The aim is to find, among 13 crystals that contain beryllium, one with a density of 3.0 g/cm³ within 0.2 g/cm³. Candidates are calculated one by one using PBE in VASP. The table below gives the known mean atomic mass of every candidate.

| candidate | structure | mean atomic mass (u) |
|---|---|---|
| Be3C2 | R-3c | 10 |
| Be3CdS2 | Pc | 34 |
| BeS4 | Im-3m | 27 |
| ZnBe3Se4 | Amm2 | 51 |
| Be6S | P1 | 12 |
| MgBe2I6 | R-3 | 89 |
| VBe2P3 | P-3m1 | 27 |
| Be4TeSe3 | P-43m | 50 |
| Be2WN3 | C2/m | 41 |
| BePt | R-3m | 102 |
| Be4Se3 | P6mm | 39 |
| BeS3 | Pm-3n | 26 |
| Be3CdTe4 | P-4m2 | 81 |

Among crystals that contain beryllium, a higher mean atomic mass has mostly gone with a higher density in earlier results. The search uses this to decide which candidate to try.

The first candidate is BePt, with a calculated density of 13.8 g/cm³. Since the value is too high, Be3C2 is tried next because of its lower mean atomic mass of 10 u. Its result is 2.4 g/cm³. From the last two results, a linear estimate places the target at about 15 u in mean atomic mass. Among those left, Be6S is nearest, with 12 u, and returns 1.8 g/cm³. Unexpectedly, Be6S moves the result away from the target, indicating that more than the mean atomic mass is at work. Further candidates are therefore calculated. Since the value is too low, BeS3 is tried next because of its higher mean atomic mass of 26 u. Its result is 3.0 g/cm³. That matches the target within the tolerance, and the search stops.